Thickness of a film with (11-20) faces required for a target minimum direct gap in CdS (wurtzite)

This entry documents a search for the thickness of a film with (11-20) faces at which CdS (wurtzite) attains a minimum direct gap of 2.33 eV (tolerance 0.03 eV), using PBE in GPAW. Results exist for the settings 4.2, 6.3, 8.4 and 10.5 Å only. Intermediate settings were not computed.

A first calculation at 6.3 Å gives 1.99 eV. As the result falls short of the target and its dependence is not yet known, a further run is made at 8.4 Å. It gives 1.84 eV. The last step moved away from the target, so the next run is made on the other side, at 4.2 Å. It gives 2.32 eV. The search therefore ends, having required three runs in total.